For Sr2TiBr2N2 (I4/mmm), the pressure is sought at which the lattice parameter c equals 14.48 Å within a tolerance of 0.09 Å. The calculations use SevenNet-l3i5+D3(BJ) in SevenNet 0.13.0. At settings other than 0, 5, 10, 15 and 20 GPa, no runs could be done.

At 0 GPa, the first calculation yields 16.25 Å.

It is known that pressure usually shortens the lattice parameters. With the current value too high, the search therefore moves to 10 GPa, where the result is 14.94 Å.

By a linear estimate based on the last two runs, the target lies at about 13.5 GPa. The next run is therefore at 15 GPa, with the result 14.65 Å.

Drawing a straight line through the two most recent results gives an estimate of about 17.9 GPa. At the nearest available setting, 20 GPa, the value is 14.42 Å.

The result therefore agrees with the target of 14.48 Å within the tolerance, and no further run is needed.